## Matching a wanted electron affinity within films with (11-20) faces

Which of 13 films with (11-20) faces has an electron affinity of 2.473 eV, within 0.080 eV? We calculate the electron affinity one candidate at a time with revPBE in GPAW. Before these calculations, the structures had been relaxed with PBEsol. The candidates and their band gaps, known from earlier calculations, are listed below.

\begin{tabular}{lrrr}
\hline
candidate & crystal structure & film & band gap (eV) \\
\hline
CdPbSeS(11-20) & R3m & 8.1 Å & 1.32 \\
MgCd2AsP(11-20) & P3m1 & 8.4 Å & 0.22 \\
MgZnO2(11-20) & P3m1 & 9.8 Å & 2.16 \\
GaCuSO(11-20) & P3m1 & 3.5 Å & 1.60 \\
ZnCdTeSe(11-20) & P3m1 & 8.5 Å & 1.75 \\
Ga2AsP(11-20) & P3m1 & 5.9 Å & 0.97 \\
ZnHgS2(11-20) & P3m1 & 7.9 Å & 1.69 \\
CsRbSnF6(11-20) & P3m1 & 6.2 Å & 5.26 \\
AlN(11-20) & wurtzite & 4.7 Å & 2.16 \\
In2AsP(11-20) & P3m1 & 4.2 Å & 1.97 \\
MgZn2HgS4(11-20) & P3m1 & 9.8 Å & 1.95 \\
Y2H2C(11-20) & P-3m1 & 3.6 Å & 0.94 \\
MgZnHgS3(11-20) & P3m1 & 4.0 Å & 2.98 \\
\hline
\end{tabular}

Among films with (11-20) faces, a larger band gap has mostly gone with a smaller electron affinity in earlier results, which helped direct the search.

1. We begin with MgCd2AsP(11-20), which gives 4.129 eV.
2. The result is above the target, so MgZnHgS3(11-20), with a larger band gap of 2.98 eV, is calculated next and gives 3.292 eV.
3. Since the result lies above the target, we turn to a crystal with a larger band gap, namely CsRbSnF6(11-20) (5.26 eV), which yields 2.212 eV.

After three runs, no untried candidate remains with a band gap between 2.98 eV and 5.26 eV, which is the interval where the results and the guiding rule place the wanted crystal. Of the crystals computed, CsRbSnF6(11-20) came closest, with 2.212 eV.